## Selecting from crystals that contain arsenic by minimum direct gap

This record asks which of 10 crystals that contain arsenic has a minimum direct gap of 0.42 eV, to within 0.05 eV. The minimum direct gap is calculated for one candidate at a time with r2SCAN in GPAW. Before these calculations, all geometries had been optimised using PBEsol. The table below gives the known mean atomic mass for every candidate.

<table>
<tr><th>candidate</th><th>structure</th><th>mean atomic mass (u)</th></tr>
<tr><td>Ga2AsP</td><td>Pmn2_1</td><td>61.3</td></tr>
<tr><td>CsLu2AsC</td><td>P4mm</td><td>114.0</td></tr>
<tr><td>Ga3As2P</td><td>P6_3mc</td><td>65.0</td></tr>
<tr><td>GaInSbAs</td><td>R3m</td><td>95.3</td></tr>
<tr><td>Ga6AsP5</td><td>P3m1</td><td>54.0</td></tr>
<tr><td>Al4AsP3</td><td>Cm</td><td>34.5</td></tr>
<tr><td>GaIn2As2P</td><td>P3m1</td><td>80.0</td></tr>
<tr><td>AlGa5As5P</td><td>P3m1</td><td>65.1</td></tr>
<tr><td>RbSr2AsI2</td><td>P-6m2</td><td>98.2</td></tr>
<tr><td>Ga2InAsP2</td><td>P3m1</td><td>65.2</td></tr>
</table>

The choice was guided by earlier results for crystals that contain arsenic: where the mean atomic mass is higher, the minimum direct gap is mostly smaller. The first candidate is GaInSbAs, with a minimum direct gap of 0.21 eV. As the result falls short of the target, the next candidate has a lower mean atomic mass. GaIn2As2P (80.0 u) yields 0.41 eV. This crystal meets the target within the tolerance, and the search finished after two runs.